## Finding the pressure that gives MoSi2 (I4/mmm) a chosen mean nearest-neighbour distance

For MoSi2 (I4/mmm), I searched for the pressure that gives a mean nearest-neighbour distance of 2.564 Å within 0.003 Å, using calculations with r2SCAN in the unnamed plane-wave code. I could only run the calculations at 0, 3, 6 and 12 GPa.

At 0 GPa, where I began, the value came out as 2.585 Å.

Because pressure usually brings the atoms closer together, and my value was too high, I tried 6 GPa next and obtained 2.570 Å.

The value was getting closer but had not reached the target yet. I therefore tried 12 GPa, a bit further on, which gave 2.557 Å.

So the search ended here. The settings 6 GPa and 12 GPa are next to each other, and their results bracket 2.564 Å without either being close enough. I report 6 GPa as the closest, with 2.570 Å. Drawing a straight line between the two results, I estimate that the target would be reached at about 8.8 GPa.